### Selection of a crystal by surface energy from films with (10-10) faces that contain palladium

Which of 8 films with (10-10) faces that contain palladium has a surface energy of 1.719 J/m², within 0.040 J/m²? We calculated the surface energy with PBE in VASP, one candidate at a time. The mean nearest-neighbour distance of each candidate, known from earlier calculations, is listed in the following table.

| candidate | crystal structure | film | mean nearest-neighbour distance (Å) |
|---|---|---|---|
| CoPd(10-10) | R-3m | 5.4 Å | 2.484 |
| FePd(10-10) | R-3m | 3.9 Å | 2.495 |
| PdSb(10-10) | NiAs type | 10.7 Å | 2.720 |
| NiPd(10-10) | P-3m1 | 7.0 Å | 2.490 |
| AuPdSn2(10-10) | P-3m1 | 11.0 Å | 2.764 |
| Pd(10-10) | hcp | 9.6 Å | 2.701 |
| PdBi(10-10) | NiAs type | 11.2 Å | 2.834 |
| Co2Pd(10-10) | CdI2 type | 11.4 Å | 2.441 |

For films with (10-10) faces that contain palladium, earlier results indicate that the surface energy is mostly lower where the mean nearest-neighbour distance is larger. The search made use of this relation. For FePd(10-10), the first candidate, the calculation yields 1.599 J/m². As the result falls short of the target, we turned to a crystal with a smaller mean nearest-neighbour distance, namely Co2Pd(10-10) (2.441 Å), which yields 1.847 J/m². Fitting a straight line to the last two points, the target corresponds to a mean nearest-neighbour distance near 2.469 Å. CoPd(10-10), at 2.484 Å, is the nearest candidate left and yields 1.665 J/m². The search concluded without a match. On the basis of the results obtained and the rule that guided the selection, the desired crystal should have a mean nearest-neighbour distance between 2.441 Å and 2.484 Å, but none of the untried candidates falls within this interval. The closest result was that of CoPd(10-10), at 1.665 J/m².